The search concerns SrGa2 (P6/mmm): which strain along [1-100] under uniaxial stress gives a density of 4.686 g/cm³, within 0.008 g/cm³? It is carried out with LAK in VASP. No settings other than 0, +1.5, +3 and +4.5 % are available for runs.

A first run at 0 % gives 4.728 g/cm³. So far the result is too high. It is known that stretching a crystal usually lowers its density. The next setting was therefore +3 %, which gave 4.629 g/cm³. A straight line through the last two runs reaches the target at about +1.3 %. The nearest available setting, +1.5 %, gives 4.685 g/cm³. This result lies within the tolerance, so no further runs are needed. Total: three runs.